In this part we want to find the pressure at which the density of TiAl3 (I4/mmm) reaches 3.75 g/cm³, within 0.02 g/cm³. To answer this we ran calculations with r2SCAN in the unnamed code. Only the settings -2, -1, 0, 0.9, 2.1, 4.5, 5, 10, 15, 22.5 and 30 GPa were possible for the runs.

The run at 0 GPa comes out at 3.42 g/cm³.
Since pressure raises the density and our value was too low, it made sense to try 10 GPa next. That run gave 3.68 g/cm³.
The linear estimate from the last two runs is about 12.69 GPa. We used 15 GPa, the nearest available setting, which gives 3.80 g/cm³.
So the search ends without a match. The results for the neighbouring settings 10 GPa and 15 GPa bracket 3.75 g/cm³, but both are outside the tolerance. We report 15 GPa, which is closest with 3.80 g/cm³. A straight-line estimate between the two gives about 12.92 GPa.